For Mo3SeS5 (Cm), I searched for the share of S replaced by Cl that sets its maximum gap near the Fermi level to 0.859 eV, within 0.020 eV, using r2SCAN in VASP. All structures were first relaxed with PBE+D3(BJ), and the calculations start from those. I could only run the calculations at 0, 6.67, 10 and 20 %, so the answer has to come from those settings.

I started at 20 % and got 0.369 eV. Because I had started at an extreme setting and fallen short, there was only one direction left to go. I moved to 6.67 % and obtained 0.777 eV. That step went the right way but not far enough, so I went further, to 0 %. It gives 0.847 eV. Since this is within the tolerance, there was no need for another run.